### Screening crystals that contain indium for a target band gap

Which crystal should we pick? The candidates are 14 crystals that contain indium. The goal is a band gap of 1.8 eV, within 0.1 eV. We compute the band gap of each candidate separately, with HSE06 in VASP.

The mean atomic mass needs no new calculation. Here are the known values for all candidates.

\begin{tabular}{lr}
\hline
candidate & mean atomic mass (u) \\
\hline
Ga3InP4 (P-43m) & 56 \\
InTe (rock salt) & 121 \\
Al5InN6 (P3m1) & 28 \\
LiInS2 (R-3m) & 46 \\
Al5InSb6 (P3m1) & 82 \\
Al4InSb4P (I-4) & 74 \\
In2S3 (Cc) & 65 \\
In3Ru (P4\_2/mnm) & 111 \\
ScInS2 (P6\_3/mmc) & 56 \\
GaInAsP (Ima2) & 73 \\
MgIn2SnAs4 (P1) & 84 \\
GaInTe2 (I4/mcm) & 110 \\
ZnInCdCuS4 (I-4) & 61 \\
Al2InP3 (I-4m2) & 44 \\
\hline
\end{tabular}

Here a rule from crystals that contain indium helps. As the mean atomic mass goes up, the band gap mostly goes down in these crystals. We choose accordingly.

1. The first candidate is Al5InN6. Its band gap comes out at 2.7 eV.
2. Too high, so the next pick has a higher mean atomic mass. That is Ga3InP4, at 56 u, and it comes out at 2.1 eV.
3. From a straight line through the last two results, we expect the target near a mean atomic mass of 70 u. Among those left, GaInAsP is nearest, with 73 u. There we get 1.1 eV.
4. Draw a straight line through the last two results. It puts the target at a mean atomic mass of about 61 u. Of the candidates left, ZnInCdCuS4 comes nearest, at 61 u. It gives 1.8 eV.

This crystal is the one we were looking for.